# Crystals of the Cu3Au type that contain yttrium: finding a match for a target Young's modulus

We're looking among 8 crystals of the Cu3Au type that contain yttrium for one with a Young's modulus of 51 GPa, to within 4 GPa. We work through them one by one, using PBEsol in VASP 6.6.1.

For each candidate, the formation energy is already known from earlier calculations, as shown in the table.

```
candidate,formation energy (eV/atom)
YIn3,-0.49
YSn3,-0.52
YPt3,-0.99
La3Y,0.01
YGa3,-0.58
LaY3,0.03
YNi3,-0.22
YAl3,-0.45
```

For crystals of the Cu3Au type that contain yttrium, a higher formation energy has mostly gone with a lower Young's modulus in earlier results, so that's a useful guide here. Our first calculation is for YAl3, and it gives 155 GPa. Since the result is above the target, we pick LaY3 with its higher formation energy of 0.03 eV/atom. That gives 50 GPa. This crystal fits, and the search ends after two runs.